Among 13 crystals that contain magnesium, we look for a longitudinal speed of sound of 5.771 km/s with a tolerance of 0.100 km/s. The longitudinal speed of sound of each candidate is calculated with PBEsol in VASP, one at a time. Below, the candidates are listed together with their mean atomic mass, which is known beforehand.

```
candidate           mean atomic mass (u)
MgHf2O5 (Cmcm)                     57.66
MgZnCd2Te4 (Cm)                   103.11
MgZnHgTe3 (P3m1)                  112.18
Mg2ZnCdTeSO2 (Pm)                  52.26
MgO (zinc blende)                  20.15
Mg3Zn2CdTe6 (P31m)                 90.14
MgSe (R3m)                         51.64
Mg6SbAs2P (Fmm2)                   44.84
MgSnN2 (P3m1)                      42.76
Mg2SnTe3 (Immm)                    91.69
CaMg2ZnCd2Se6 (Cm)                 71.06
CaMg2AsN (P4/mmm)                  35.52
MgZn2Se2S (I-4m2)                  57.51
```

Earlier results for crystals that contain magnesium show that those with a higher mean atomic mass mostly have a lower longitudinal speed of sound. This rule guides the choice of the next candidate.

Starting with Mg2SnTe3, we obtain 3.938 km/s. This is too low, so the next candidate should have a lower mean atomic mass. We take MgHf2O5, whose mean atomic mass is 57.66 u. It gives 5.835 km/s. The value is within the tolerance. This crystal is therefore the one sought, and the search ends after two runs.